Find, with LDA in the unnamed code, the biaxial strain in the plane normal to [001] that gives C (diamond) a shortest interatomic distance of 1.552 Å within 0.002 Å. The search is restricted to the settings -1.5, -1, 0, +0.5, +2 and +2.5 %.

First, at 0 %, the result is 1.529 Å.
So far the value is too low, and stretching a crystal usually moves its atoms apart. This points to +0.5 %, giving 1.534 Å.
A linear estimate puts the target at about +2.30 %, so +2.5 % is next and gives 1.552 Å.
This lies within the tolerance. Done after three runs.